**Locating a wanted Young's modulus among crystals that contain germanium**

To find a Young's modulus of 91 GPa, within 2 GPa, among 8 crystals that contain germanium, we evaluate the candidates one at a time with WC in SIESTA.

The following table reports the formation energy of each candidate as known from earlier calculations.

| candidate | structure | formation energy (eV/atom) |
|---|---|---|
| GeSn | P-3m1 | 0.12 |
| SiGe | zinc blende | 0.02 |
| GeTe | NiAs type | -0.05 |
| Mg8SiGe3 | Pm-3m | -0.27 |
| Zn2Ge | antifluorite | 0.17 |
| Mg8Si3Ge | Pm-3m | -0.20 |
| GePb2C | R3m | 1.04 |
| GeTe | R3m | -0.12 |

Earlier results indicate that, within crystals that contain germanium, the Young's modulus is mostly lower where the formation energy is higher. This trend guides the selection.

The search starts with GeTe (NiAs type), whose Young's modulus comes out at 78 GPa. To raise the result, the next candidate is Mg8SiGe3, whose formation energy of -0.27 eV/atom is lower. It gives 109 GPa. The last two results, joined by a straight line, reach the target at a formation energy of about -0.14 eV/atom. Next comes GeTe (R3m), the closest left at -0.12 eV/atom, which gives 92 GPa. With this result, the search has found the crystal it looks for.